Which strain along [100] under uniaxial stress brings the volume per atom of HfTi2WSi4 (Pm) to 14.82 Å³, within 0.01 Å³, can be answered with PBEsol calculations in VASP 6.6.1, and that is what was done here. Runs are only possible at -0.8, 0, +0.8 and +1.6 %, so the answer has to come from one of those settings.

At 0 %, the first result is 14.87 Å³. The value so far is too high, and since stretching a crystal usually gives it more volume, the next setting to try is −0.8 %, which gives 14.82 Å³. That meets the target within the tolerance, so we can stop here.